This report follows a search among 8 films that contain fluorine. The target is an electron affinity of 1.58 eV within 0.20 eV, and we calculate each candidate with PBEsol+D3(BJ) in SIESTA. The table shows the mean nearest-neighbour distance of every candidate, taken from earlier calculations.

| candidate | crystal structure | film | mean nearest-neighbour distance (Å) |
|---|---|---|---|
| KSbF6(001) | Fm-3m | 9.0 Å | 2.0053 |
| LuOF(0001) | R-3m | 6.2 Å | 2.2352 |
| RbAgF2(001) | – | 11 Å, Ag at the surface | 2.4767 |
| RbLaF4(11-20) | R-3m | 4.2 Å | 2.3541 |
| LaAgF4(11-20) | R-3m | 6.2 Å | 2.3321 |
| LaOF(0001) | R-3m | 13.4 Å | 2.4322 |
| SrF2(111) | fluorite | 16.6 Å | 2.4716 |
| ZnHgF4(100) | Cmmm | 3.5 Å | 2.1076 |

The choice follows a trend from earlier results for films that contain fluorine: where the mean nearest-neighbour distance is larger, the electron affinity is mostly smaller.

The search begins with RbLaF4(11-20). Its electron affinity is 0.62 eV. The result is too low, so we move to a crystal with a smaller mean nearest-neighbour distance: LuOF(0001), with 2.2352 Å. It gives 1.78 eV. The result identifies this crystal as the one sought, which completes the search.